This entry tracks the search for the pressure that brings the mean nearest-neighbour distance of SrZrAl2O6 (Imm2) to 1.9660 Å, within 0.0010 Å, using PBE calculations in VASP. Keep in mind that results exist only at 0, 1.5, 3 and 6 GPa.

The first run, at 0 GPa, gives 1.9740 Å. So far the result is too high. We know that pressure usually brings the atoms closer together, so the search moves to 3 GPa. That run gives 1.9637 Å. The runs at 0 GPa and 3 GPa fall on either side of the target, so we pick 1.5 GPa between them. The result is 1.9687 Å. No setting hits the target of 1.9660 Å. The results for 1.5 GPa and 3 GPa, which are neighbours, lie on either side of it, but neither is within the tolerance. The closer of the two is 3 GPa, with 1.9637 Å. A straight line between the two results reaches the target at about 2.3 GPa.